Exercise: a search through crystals that contain magnesium for a chosen transverse speed of sound

We have 10 crystals that contain magnesium and want the one with a transverse speed of sound of 2.59 km/s, allowing 0.10 km/s. The transverse speed of sound is calculated with PET-OMat-S in UPET 0.3.1 for one candidate at a time.

The following table shows the mean nearest-neighbour distance for all candidates, known from earlier calculations.

\begin{tabular}{lrr}
\hline
candidate & structure & mean nearest-neighbour distance (Å) \\
\hline
Mg3Ni & Cu3Au type & 2.919 \\
MgCdCo2O4 & P3m1 & 2.023 \\
MgCuP & P6\_3/mmc & 2.463 \\
Mg2Zn2SeS3 & P3m1 & 2.408 \\
MgHg2S3 & Imm2 & 2.511 \\
MgAl2O4 & spinel & 1.941 \\
MgVP2 & P6\_3/mmc & 2.479 \\
MgCdHg2Te3S & Amm2 & 2.706 \\
CaMgHN & C2 & 2.197 \\
Mg2Cd2TeSe3 & R3m & 2.646 \\
\hline
\end{tabular}

For crystals that contain magnesium, a larger mean nearest-neighbour distance mostly goes with a lower transverse speed of sound, according to earlier results. This helps us decide which candidate to try. Starting with MgHg2S3, we get a transverse speed of sound of 1.76 km/s. The result is below the target. We therefore pick a crystal with a smaller mean nearest-neighbour distance, Mg2Zn2SeS3 (2.408 Å), and get 2.62 km/s. The result is within the tolerance, and this crystal is the one the search was after.